# Identification of a crystal of prescribed maximum zone-centre phonon frequency without LO shift among crystals that contain rubidium

Among 8 crystals that contain rubidium, the one with a maximum zone-centre phonon frequency without LO shift of 945.59 cm⁻¹, within 30.00 cm⁻¹, was sought. The maximum zone-centre phonon frequency without LO shift was calculated for one candidate at a time with PET-MAD-S 1.6 in UPET. Earlier calculations have provided the mean nearest-neighbour distance for each candidate. These values are given below.

```
candidate,structure,mean nearest-neighbour distance (Å)
Rb2GaAuH6,Fm-3m,2.1138
Rb2SnI4BrCl,I4mm,2.9878
RbAu3S2,C2/m,2.4846
Rb2Ge2H5Br,P4/mmm,2.3224
Cs3RbBr4,Im-3m,3.7124
Rb3Sb,P6_3/mmc,3.7158
Rb4PF,P-6m2,3.3105
RbNaMg2F6,P4/mmm,2.1320
```

Among crystals that contain rubidium, a larger mean nearest-neighbour distance has been found in earlier results to go mostly with a lower maximum zone-centre phonon frequency without LO shift, and the choice of candidates was guided accordingly.

1. A value of 380.43 cm⁻¹ was obtained for the first candidate, RbAu3S2.
2. As the value fell short of the target, Rb2GaAuH6, whose mean nearest-neighbour distance is smaller at 2.1138 Å, was calculated next and gave 961.45 cm⁻¹.

This crystal was therefore identified as the one sought, after two runs.